**Finding the strain along [100] under uniaxial stress that gives Ti3Al5 (Pmmm) a specified mean nearest-neighbour distance**

At which strain along [100] under uniaxial stress does the mean nearest-neighbour distance of Ti3Al5 (Pmmm) come to 2.8453 Å, within 0.0007 Å? Calculations with EAM, carried out in LAMMPS, are used to answer this. Runs are possible at -1, 0, +1 and +2 %, and at no intermediate or other setting.

Starting at 0 %, the calculation gives 2.8350 Å. It is known that stretching a crystal usually moves its atoms apart. As the value so far is too low, the next setting lies on the side this indicates, and the run at +1 % gives 2.8437 Å. The last step went in the right direction but not far enough, so the next run is made further on, at +2 %. It gives 2.8455 Å. This is within the tolerance, and the search ends here. An interpolation between the runs places the exact value of 2.8453 Å at about +1.89 %.